### Crystals that contain nickel: selection by formation energy

This entry seeks a crystal with a formation energy of −0.4362 eV/atom, within 0.0200 eV/atom, among 12 crystals that contain nickel. Each candidate is calculated in turn with LDA, using CP2K 2026.2.

The mean nearest-neighbour distance of each candidate is known from earlier calculations and is listed below.

```
candidate           mean nearest-neighbour distance (Å)
Co3NiSi3Ge (Pm)                                    2.25
TlNi3Te3 (P6_3/m)                                  2.63
NiCu (WC type)                                     2.44
Al2Ni (CdI2 type)                                  2.42
Ni2AgSn (Heusler)                                  2.61
CoNi3Si8 (P4/mmm)                                  2.28
Ni6Sn2B (P-62m)                                    2.22
NiCu2Ag3Sn2 (Pmm2)                                 2.68
NiCuSb2 (P-3m1)                                    2.55
Ni3Sn2Bi2 (C2/m)                                   2.58
Co2Ni2Si3Ge (Pm)                                   2.24
Al8CoNi3 (C2/m)                                    2.39
```

In earlier results for crystals that contain nickel, those with a larger mean nearest-neighbour distance have mostly shown a higher formation energy. The search makes use of this.

Ni3Sn2Bi2 is taken first. Its formation energy is −0.0124 eV/atom.

The value lies above the target, so Co3NiSi3Ge, whose mean nearest-neighbour distance of 2.25 Å is smaller, is calculated next, giving −0.4808 eV/atom.

A straight line through the last two results puts the target at a mean nearest-neighbour distance of about 2.28 Å. Of the candidates left, CoNi3Si8 comes nearest (2.28 Å), and it gives −0.4473 eV/atom.

That result is within the tolerance, and this crystal is therefore the one sought.